Our goal is a density of states near the Fermi level of 0.86 states/eV per atom, within 0.02 states/eV per atom, among 9 crystals of space group R3m that contain tungsten. We compute the density of states near the Fermi level of one candidate after another with r2SCAN+rVV10 in VASP 6.6.1. The calculations start from crystal structures that PBEsol has already relaxed. Our starting point is the mean atomic mass of each candidate, listed below.

```
candidate  mean atomic mass (u)
Nb2W2Mo3                  120.2
WSi4C5                     35.6
TaWCN                      97.7
VWCN                       65.2
WSiC2                      59.0
TiWCN                      64.4
TiAl3Ni3W                  61.1
Ta4W3                     182.2
W3Mo4                     133.6
```

Among crystals of space group R3m that contain tungsten, a higher mean atomic mass mostly goes with a higher density of states near the Fermi level, according to earlier results. This guides our next pick.

For VWCN, our first candidate, the density of states near the Fermi level is 0.42 states/eV per atom. The result falls short, so we pick W3Mo4, whose mean atomic mass is higher at 133.6 u. We obtain 0.71 states/eV per atom. We fit a straight line to the last two results and read off a mean atomic mass of about 169.0 u. Next is Ta4W3, whose mean atomic mass of 182.2 u is closest. It gives 0.85 states/eV per atom. That value matches the target, 0.86 states/eV per atom, and the search ends after three runs.